Problem: for Bi2Te3 (R-3m), which biaxial strain in the (0001) plane brings the minimum direct gap to 0.383 eV within 0.005 eV? Each trial is an r2SCAN calculation in GPAW. All crystal structures had first been relaxed with PBE+D3(BJ). Only the settings -0.5, 0, +0.5 and +1 % can be used for runs.

We begin at 0 % and obtain 0.441 eV. Too high. A single run does not tell the direction, so we try +0.5 % as well and get 0.410 eV. Drawing a straight line through the last two points puts the target near +0.94 %. We run the nearest setting, +1 %, and get 0.382 eV. The result meets the target 0.383 eV within the tolerance, so no further run is needed.